TiSO5 (Pnma): finding the pressure that gives a wanted density

This entry tracks a search for the pressure that brings the density of TiSO5 (Pnma) to 2.93 g/cm³, within 0.01 g/cm³, using PBEsol calculations in VASP 6.6.1. Bear in mind that we can only look at 0, 1.5, 3, 4.5 and 6 GPa, since those are the settings for which runs can be done here.

The search begins at 0 GPa, which gives 2.76 g/cm³. The value so far is too low. Since pressure raises the density, the next setting to try is 1.5 GPa, which gives 2.80 g/cm³.

A straight line through the last two runs reaches the target at about 6.4 GPa. The nearest available setting is 6 GPa, which gives 2.93 g/cm³. The search is finished: the result lies within the tolerance, reached in three runs.